The aim is to identify, among 10 crystals that contain zinc, a crystal with a band gap of 0.276 eV within 0.020 eV, calculating the band gap of one candidate after another with rev-vdW-DF2 in CP2K. Earlier calculations give the formation energy of each candidate, as listed in the table below.

\begin{tabular}{lrr}
\hline
candidate & structure & formation energy (eV/atom) \\
\hline
ZnSnN2 & Pna2\_1 & -0.0203 \\
ZnPb2Te3 & I-4m2 & -0.2045 \\
Zn3HgTe2S2 & P3m1 & -0.5073 \\
Zn2Cd2Te3Se & R3m & -0.4454 \\
Li2Zn & R3m & -0.0462 \\
ZnCd3Se4 & P3m1 & -0.5976 \\
ZnSnN2 & R3m & 0.0862 \\
Sc3Zn & Cu3Au type & -0.1208 \\
Mg2Zn3SeS4 & R3m & -1.0939 \\
ZnSnSe2 & P-6m2 & -0.3829 \\
\hline
\end{tabular}

For crystals that contain zinc, earlier calculations indicate that where the formation energy is higher, the band gap is mostly smaller. This trend steers the search. The calculation for Mg2Zn3SeS4, the first candidate, yields a band gap of 1.437 eV. Since the result lies above the target, the next candidate should have a higher formation energy. The crystal Sc3Zn, with −0.1208 eV/atom, gives 0.000 eV. The last two results, taken on a straight line, point to a formation energy of about −0.3077 eV/atom, so ZnSnSe2 is chosen, whose formation energy of −0.3829 eV/atom is closest among those left. It gives 0.281 eV. The search ends with ZnSnSe2, whose result of 0.281 eV is within the tolerance. It took three runs.